Crystals of space group Pm: selection by shear modulus

To identify which of 8 crystals of space group Pm had a shear modulus of 87 GPa within 4 GPa, the candidates were calculated individually with PET-OMAD-S in UPET. The following table records the formation energy of the candidates, taken from calculations made earlier.

| candidate | formation energy (eV/atom) |
|---|---|
| HfV3Si4 | -0.5503 |
| Sr6Ca5La3 | 0.1268 |
| Mg2Hg2Te3Se | -0.4997 |
| Ga5InSb2As4 | -0.2000 |
| Sc2Al3Ga3N8 | -1.1788 |
| HfSiGeN4 | -0.9372 |
| TaNbTe5 | 0.0353 |
| ZrHf3CN3 | -1.6496 |

Among crystals of space group Pm, a higher formation energy had been found mostly to go with a lower shear modulus in earlier results. The search made use of this trend.

The first candidate was Ga5InSb2As4, whose shear modulus came out as 30 GPa. To raise the result, a candidate with a lower formation energy was selected, namely HfSiGeN4 (-0.9372 eV/atom). It gave 56 GPa. The value lay below the target, so the search moved to a lower formation energy. For Sc2Al3Ga3N8, with -1.1788 eV/atom, the calculation gave 76 GPa. As the value fell short of the target, the next candidate was ZrHf3CN3, whose formation energy was lower at -1.6496 eV/atom. The result was 145 GPa. The search, which comprised four runs in total, did not produce the wanted crystal. Its guiding rule and the results obtained up to that point required a formation energy from -1.6496 eV/atom to -1.1788 eV/atom, and no remaining candidate met this condition. The nearest result, 76 GPa, belonged to Sc2Al3Ga3N8.